### Search over thickness of a film with (110) faces for the target electron affinity of CdS (zinc blende)

This search looks for the thickness of a film with (110) faces at which the electron affinity of CdS (zinc blende) comes to 4.24 eV, within 0.03 eV, using PBEsol in PySCF. All calculations use structures relaxed beforehand with PBE. We can run calculations only at 4.2, 6.3, 8.4 and 10.5 Å.

Starting at 4.2 Å, the calculation gives 3.99 eV. The first run uses a setting at the end of the available range and gives a value that is too low. Only settings on one side remain, so the next run uses 8.4 Å, which gives 4.45 eV. With the target bracketed by 4.2 Å and 8.4 Å, the next setting is 6.3 Å, which gives 4.23 eV. The target of 4.24 eV is met within the tolerance, so no further run is needed.